## Setting the lattice parameter a of Ga2Ge2Te5 (P-3m1) through the choice of pressure

We look for the pressure that brings the lattice parameter a of Ga2Ge2Te5 (P-3m1) to 4.173 Å, to within 0.003 Å, with rVV10 calculations run in the unnamed code. Only 0, 1, 2 and 3 GPa are available as settings for the runs.

The run at 0 GPa comes first and returns 4.198 Å. The current result is too high. Because pressure usually shortens the lattice parameters, the step goes to 2 GPa. It gives 4.154 Å. From a straight line through the last two points, the target lies at about 1.1 GPa. At 1 GPa, the nearest available setting, the run gives 4.173 Å. That meets the target 4.173 Å within the tolerance. Search complete after three runs.